### Searching crystals that contain lead for a given volume per atom

Here's the question. We have 10 crystals that contain lead. Which one has a volume per atom of 32.57 Å³, within 0.60 Å³? We calculate the volume per atom with optB88-vdW in SIESTA, one candidate at a time.

First, the mean atomic mass. We already have it for all of them:

```json
[
  {"candidate": "TiPbCO", "structure": "P3m1", "mean atomic mass (u)": 70.8},
  {"candidate": "Pb4Se3S", "structure": "Pm-3m", "mean atomic mass (u)": 137.2},
  {"candidate": "PbF2", "structure": "fluorite", "mean atomic mass (u)": 81.7},
  {"candidate": "PbSeO3", "structure": "P2_1/m", "mean atomic mass (u)": 66.8},
  {"candidate": "SiPbP2", "structure": "P3m1", "mean atomic mass (u)": 74.3},
  {"candidate": "Sn2Pb4Sb2O13", "structure": "Imm2", "mean atomic mass (u)": 72.3},
  {"candidate": "SrPb3", "structure": "Cu3Au type", "mean atomic mass (u)": 177.3},
  {"candidate": "Ti2PbCN2", "structure": "P3m1", "mean atomic mass (u)": 57.2},
  {"candidate": "Zr3Au4Pb2", "structure": "P-62m", "mean atomic mass (u)": 164.0},
  {"candidate": "Sr2SnPbO6", "structure": "C2/m", "mean atomic mass (u)": 59.7}
]
```

We look at earlier results for crystals that contain lead. Those with a higher mean atomic mass mostly show a larger volume per atom. So we choose with that in mind.

The first run is SiPbP2, and it gives 27.00 Å³.

Too low. So next we want a higher mean atomic mass. That's Pb4Se3S, at 137.2 u. It gives 29.82 Å³.

Below target. Next is Zr3Au4Pb2, whose mean atomic mass is higher, at 164.0 u. We get 21.01 Å³.

The result for Zr3Au4Pb2 moved away from the target. That goes against the rule of thumb. So the mean atomic mass isn't all that counts. We keep going. Since the value lies below the target, SrPb3 follows, with its higher mean atomic mass of 177.3 u. It yields 32.40 Å³.

That is close enough to 32.57 Å³. We are done after four runs.